### Which biaxial strain in the (11-20) plane brings the density of Zn2TeS (P3m1) to a set value

The question is which biaxial strain in the (11-20) plane gives Zn2TeS (P3m1) a density of 5.15 g/cm³, to within 0.01 g/cm³, and it is answered by PBE+D3(BJ) calculations in GPAW. Calculations are available only at -2.25, -1.5, -0.75 and 0 %, so the answer has to be chosen from among these settings.

The search opens with a run at -2.25 %, which gives 5.24 g/cm³.

As the value we have is too high, we use the fact that stretching a crystal usually lowers its density to decide where to go next. This points to -1.5 %, for which the calculation gives 5.20 g/cm³.

Taking the last two runs as points on a straight line puts the target at roughly -0.56 %. Running at -0.75 %, as near to that as the settings allow, gives 5.15 g/cm³.

That is the answer: -0.75 %, with a value of 5.15 g/cm³, meets the target of 5.15 g/cm³, found after three runs.

The table below lists every run described above, in the order in which it was carried out.

\begin{tabular}{lr}
\hline
strain (\%) & density (g/cm³) \\
\hline
-2.25 & 5.24 \\
-1.5 & 5.20 \\
-0.75 & 5.15 \\
\hline
\end{tabular}